A search through crystals that contain antimony for a wanted volume per atom

To find the crystal among 16 crystals that contain antimony whose volume per atom is 26.000 Å³, within 0.700 Å³, the candidates were calculated one by one with Quantum ESPRESSO at the PBE+D3(BJ) level.

The following table gives the mean atomic mass of each candidate, which was known before the search.

| candidate | structure | mean atomic mass (u) |
|---|---|---|
| Sb2Te | P4/nmm | 123.71 |
| InSbS3 | C2/m | 66.55 |
| BiSbS3 | P2_1/m | 85.38 |
| Sb2Te2ICl | P3m1 | 110.18 |
| SnSbCl | P3m1 | 91.97 |
| Mg3Sb2 | P-3m1 | 63.29 |
| Sb3TeSe2 | P-3m1 | 108.47 |
| BiSb3Se6 | R3m | 104.81 |
| SbI4 | Imma | 125.87 |
| SbAsO3 | P2_1/c | 48.94 |
| CdSbTe3 | C2/m | 123.39 |
| TlSbO2 | P4mm | 89.53 |
| SbSeS | C2/m | 77.60 |
| Sb2Se3 | Pnma | 96.09 |
| SbAsO4 | P2_1/m | 43.45 |
| GaSbP2 | P3m1 | 63.36 |

Earlier results for crystals that contain antimony show that those with a higher mean atomic mass mostly also have a larger volume per atom, and this trend was used to guide the choice of candidates. The first candidate is Sb2Te2ICl, whose volume per atom comes out as 32.786 Å³. The result is too high, which points to a lower mean atomic mass. The next candidate is therefore SbSeS, with a mean atomic mass of 77.60 u, and it gives 24.186 Å³. The last two results give a straight line that reaches the target at a mean atomic mass of roughly 84.47 u, and BiSbS3, whose mean atomic mass of 85.38 u is nearest among those left, gives 24.665 Å³. According to a straight line through the last two results, a mean atomic mass of about 107.06 u should meet the target. The closest of the remaining crystals is Sb3TeSe2, with 108.47 u, which gives 28.037 Å³. Drawing a straight line through the last two results, the target would be reached at a mean atomic mass of about 94.52 u, so the nearest remaining candidate, Sb2Se3 (96.09 u), was calculated next and gives 26.422 Å³. As this falls within the allowed deviation from 26.000 Å³, this crystal is the one that was sought, and the search stopped here.